Calculations with SevenNet-l3i5+D3(BJ), performed in SevenNet, were used to establish at which share of Cl replaced by Br the lattice parameter a of CdCl2 (P-4m2) came to 4.0403 Å within a tolerance of 0.0060 Å. Only the settings 0, 25, 75 and 100 % were accessible to the calculations.

A first calculation was carried out at 25 % and gave 4.0613 Å.

This was higher than the target. A single result did not show in which direction to move, so the calculation was repeated at 0 %, which gave 4.0393 Å.

As this was within the tolerance, the search stopped at that point.

Interpolation between the runs indicated that exactly 4.0403 Å would be reached at about 1.1 %.